**Finding the pressure that gives LaP (rock salt) a target density**

At which pressure does the density of LaP (rock salt) reach 5.3 g/cm³, within 0.1 g/cm³? We answer this with a series of LDA calculations in CP2K. Because the runs could be performed only at 0, 2, 4, 6 and 8 GPa, the search for the wanted value is restricted to these settings.

The first run, at 6 GPa, gives 5.7 g/cm³. The value so far was too high. Because pressure raises the density, the next run used 2 GPa, which gave 5.5 g/cm³. A linear estimate from the last two runs points to about -2.0 GPa, so we run at 0 GPa, the closest available setting, and obtain 5.3 g/cm³. The value is therefore acceptable, and the search concludes after three runs in total.